The volume per atom of Sr3ZrTi2O9 (P4/mmm) as a function of biaxial strain in the (110) plane

To pin down the biaxial strain in the (110) plane at which Sr3ZrTi2O9 (P4/mmm) had a volume per atom of 12.82 Å³, within 0.03 Å³, a series of PBEsol runs was made in VASP 6.6.1. Only a fixed set of settings was available for the simulations: -1, 0, +1 and +2 %.

At 0 %, the starting point, the result was 12.64 Å³.

The value so far was too low. Since stretching a crystal usually gives it more volume, the next run used +1 %, which gave 12.81 Å³. That was close enough to 12.82 Å³, and the search ended after two runs.